The volume per atom of Si3N4 (I-43d) depends on the share of Si replaced by Ge, and the task is to find the setting at which it equals 9.77 Å³ within 0.08 Å³. All calculations use PET-OMAD-S+D3(BJ) in UPET. The calculations are possible at the settings 0, 16.7, 66.7, 83.3 and 100 % and at no others.

The search begins at 66.7 %, where the result is 10.55 Å³.
With the value above the target and only one run available, it is not clear in which direction to proceed, so the setting is tried at 16.7 % as well. This gives 9.75 Å³.
With 9.75 Å³ at 16.7 %, the target of 9.77 Å³ is met, after two runs in total.
Between the runs, an interpolation places the exact value of 9.77 Å³ at about 17.9 %.